**Adjusting the pressure to obtain a chosen lattice parameter c for Si3Ge (R3m)**

To find out at which pressure the lattice parameter c of Si3Ge (R3m) equals 18.793 Å to within 0.010 Å, a series of PBEsol calculations was run in VASP. Only the settings 0, 1, 2, 3 and 4 GPa were available for the runs.

At 0 GPa, the first calculation gives 18.996 Å. Physics gives a clear hint here: pressure usually shortens the lattice parameters. With the value too high, the next setting to try was 2 GPa, and it produced 18.857 Å. A straight line through the last two runs reaches the target at about 2.9 GPa, so the next run was made at the nearest available setting, 3 GPa, which gives 18.793 Å. This is close enough to the target of 18.793 Å, so the search ended after three runs.